The question was which share of Si replaced by C brings the volume per atom of Si (diamond) to 9.5 Å³, give or take 0.5 Å³. I answered it with revPBE runs in ABINIT. The calculations can only be done at 0, 37.5, 62.5, 75 and 100 %, so those are the values to pick from.

The starting point was 37.5 %, which gave 12.8 Å³.

The value was too high. With one point I didn't know the direction, so I tried 75 %. That gave 8.1 Å³.

A linear estimate from the last two runs puts the target near 64 %. I used 62.5 %, the closest setting available. The result was 9.3 Å³.

This lies within the tolerance of the target. The search took three runs.